The aim was to find the share of Co replaced by Fe at which the lattice parameter a of MnCo2Si (Heusler) reached 5.6018 Å, within 0.0005 Å. Calculations with MACE-MPA-0 in MACE were used to answer this. Calculations could be carried out only at 0, 6.25, 12.5 and 25 %.

A first calculation was made at 6.25 %. The result was 5.6033 Å. Being too high, the first result alone did not indicate which way to move. A second run at 0 % gave 5.6058 Å. A linear estimate from the last two runs put the target at about 10.0 %, so the next run was made at the nearest available setting, 12.5 %. It gave 5.6015 Å. This met the tolerance, and no further runs were needed. In total, three runs were made.